To find out at which strain along [100] under uniaxial stress the minimum direct gap of ScGa2InN4 (Pm) equals 2.385 eV within 0.010 eV, a series of HSE06 runs was made in VASP. These calculations start from structures that were relaxed with PBE beforehand. We only have calculations at 0, +1.5, +3 and +4.5 %, so those are the settings to choose from.

Starting at 0 %, we get 2.561 eV.

An extreme setting was tried first. The value there is too high. Only one direction is left open. Setting +3 % is run next. It yields 2.392 eV.

This is close enough to the target of 2.385 eV, and the search ends after two runs.